### A search among crystals of four elements for a chosen minimum direct gap

Among 10 crystals of four elements, I wanted to find one with a minimum direct gap of 0.67 eV, allowing 0.08 eV. Rather than calculating all of them, I computed the minimum direct gap with rVV10 in the unnamed plane-wave code for one candidate after another. The candidates and their known mean atomic masses are as follows.

```
candidate          mean atomic mass (u)
GeBiSbTe4 (R-3m)                 130.54
HfTa2GeO8 (Pmm2)                  61.75
WMoSe3S (P3m1)                    91.46
GeH9C3Cl (P2_1/m)                 10.94
PbAs2Te2O2 (R-3m)                 92.03
Sn2AsPCl2 (Pm)                    69.04
ZnCdPb2O4 (I4mm)                  82.02
Ge4Sn4TeSe7 (Pm)                  90.36
TiSnPb2O6 (P4mm)                  67.70
BaAlSiH (P3m1)                    48.35
```

To choose among the candidates, I rely on a trend seen in earlier results for crystals of four elements: where the mean atomic mass is higher, the minimum direct gap is mostly smaller.

1. The first candidate is GeH9C3Cl, with a minimum direct gap of 5.09 eV.
2. As the value is too high, I went on to PbAs2Te2O2, whose mean atomic mass of 92.03 u is higher. The calculation gives 0.54 eV.
3. On a linear estimate, the target corresponds to a mean atomic mass of about 89.71 u. Among the candidates not yet tried, Ge4Sn4TeSe7 is closest with 90.36 u. Its result is 0.71 eV.

With this, I have found the crystal sought. The search took three runs.